## Finding the pressure that gives Al2Cu (I4/mcm) the wanted volume per atom

We're searching for the pressure that gives Al2Cu (I4/mcm) a volume per atom of 14.39 Å³, plus or minus 0.04 Å³, by running EAM in LAMMPS at several settings. The set of possible runs is limited to 0, 3, 6 and 9 GPa.

So first we try 9 GPa. That gives 13.89 Å³. The current value is too low. It is known that pressure lowers the volume per atom. Following that, the next setting is 3 GPa, with a result of 14.41 Å³. That is within the tolerance, so the search ends here, after two runs.